Our question is this: which biaxial strain in the (0001) plane brings the volume per atom of V4AlC3 (P6_3/mmc) to 11.013 Å³, to within 0.030 Å³? To find out, we run calculations with PBE in GPAW. One practical point before we go on: calculations can be done only at 0, +1.5, +3 and +4.5 %.

Our first run is at 0 %. It gives 10.569 Å³. Our result is too low, so we need to move the setting. We know that stretching a crystal usually gives it more volume. That points us to +3 %, which gives 11.010 Å³. That is close enough to the target of 11.013 Å³, so the search stops here after two runs.